**Screening crystals of space group C2/m by density**

This search goes through 12 crystals of space group C2/m to find one whose density is 7.29 g/cm³, within 0.10 g/cm³. Candidates are run one at a time with SevenNet-0 in SevenNet.

For every candidate, the mean atomic mass is known beforehand and given below.

| candidate | mean atomic mass (u) |
|---|---|
| In2Ag3BiO6 | 71.52 |
| HfTiO4 | 48.39 |
| AlInCu2O4 | 41.61 |
| Li3AlGa2O6 | 23.60 |
| Ga2InN3 | 49.38 |
| Ca2LiAl3 | 28.01 |
| Mg5Zn2O7 | 26.02 |
| Sr2ZrHfO6 | 54.09 |
| FeNi5O6 | 37.11 |
| GaInN2 | 53.14 |
| Al5Ni3Cu2 | 43.81 |
| Zr3HfO8 | 48.35 |

Among crystals of space group C2/m, a higher mean atomic mass has mostly gone with a higher density in earlier results, and the search uses this to choose the next candidate. First up is FeNi5O6, with a result of 6.42 g/cm³. The result is below the target. We move to a crystal with a higher mean atomic mass, Al5Ni3Cu2 at 43.81 u, and obtain 5.48 g/cm³. Against the rule of thumb, Al5Ni3Cu2 takes us further from the target. Clearly other factors matter besides the mean atomic mass, so the search continues. Since the value is too low, we pick Sr2ZrHfO6, whose mean atomic mass is higher at 54.09 u. The calculation gives 6.35 g/cm³. That is too low, so the next candidate has a higher mean atomic mass: In2Ag3BiO6, with 71.52 u. It gives 7.23 g/cm³. Since this matches 7.29 g/cm³ within the tolerance, the search ends with this crystal.